# Finding a crystal with a chosen volume per atom among crystals that contain thulium

This section searches 10 crystals that contain thulium for one with a volume per atom of 13.75 Å³. A deviation of 0.40 Å³ is allowed. Each candidate is calculated separately with PBE in VASP 6.6.1.

The mean atomic mass does not need to be calculated. The table lists it for every candidate.

| candidate | structure | mean atomic mass (u) |
|---|---|---|
| Tm2Mn3Cu9P7 | Pm | 61.50 |
| La2TmMn9Ga6 | P6/mmm | 75.53 |
| TmMn6GaGe5 | P6mm | 71.65 |
| Tm9Mn6In14Co | Fm-3m | 117.21 |
| Tm6Ni2Sn | Immm | 138.85 |
| TmFeGe3 | Pm-3m | 88.53 |
| Tm7InCo4Ge12 | P4/m | 100.19 |
| Tm3Fe13B2 | P6/mmm | 69.69 |
| Tm2Fe12Co2Ru3 | R-3m | 75.21 |
| Tm4MgCo | F-43m | 126.49 |

Earlier results for crystals that contain thulium show a trend. Those with a higher mean atomic mass mostly have a larger volume per atom. We use this to guide the choice. First, Tm6Ni2Sn is calculated. The result is 24.30 Å³. Since the value is too high, the search moves to a lower mean atomic mass. The next candidate is La2TmMn9Ga6, with 75.53 u. It gives 17.20 Å³. This is too high. The next choice is Tm2Mn3Cu9P7, which has a lower mean atomic mass of 61.50 u. Its result is 14.01 Å³. This crystal meets the target. No further candidates need to be checked.